Calculations with PET-OMat-S in UPET were run on one candidate at a time to find which of 10 crystals of space group I-4m2 that contain carbon had a maximum zone-centre phonon frequency without LO shift of 431.82 cm⁻¹, within 20.00 cm⁻¹. For each candidate, bulk modulus was available from earlier calculations and is shown here.

| candidate | bulk modulus (GPa) |
|---|---|
| Si6GeC7 | 201.63 |
| VMnC | 124.55 |
| Si6SnC7 | 191.66 |
| Ge4C | 83.94 |
| Hf4CN2 | 218.46 |
| Ge2Pb3C | 47.20 |
| GePb3C2 | 57.68 |
| Ge2SnPb2C | 49.43 |
| Si5C | 108.57 |
| ZrMnC | 133.83 |

The choice was guided by earlier results for crystals of space group I-4m2 that contain carbon: in most of them, a higher bulk modulus came with a higher maximum zone-centre phonon frequency without LO shift.

The first candidate was Si6SnC7, with a maximum zone-centre phonon frequency without LO shift of 885.34 cm⁻¹. The result was above the target, so the next candidate had a lower bulk modulus. This was Ge2Pb3C (47.20 GPa), which gave 386.19 cm⁻¹. The last two results, joined by a straight line, suggested a bulk modulus of about 60.41 GPa. The next run was therefore for GePb3C2, at 57.68 GPa, and gave 435.84 cm⁻¹. The tolerance was met with this crystal, and the search ended.